Co3Ir (Cmmm): lattice parameter a against share of Co replaced by Zn

Search for the share of Co replaced by Zn that brings the lattice parameter a of Co3Ir (Cmmm) to 5.0792 Å, within 0.0010 Å, using PBEsol calculations in the unnamed plane-wave code. The available settings are 0, 4.17, 8.33 and 16.67 %. No runs are possible between or beyond them.

Run 1, at 16.67 %, gives 5.0939 Å. An end setting was used first and its value is too high. Only one side is left to search, and 8.33 % comes next, with 5.0926 Å. Not there yet, though the trend is right. The run at 4.17 % gives 5.0796 Å. That meets the target of 5.0792 Å within tolerance. No further runs needed.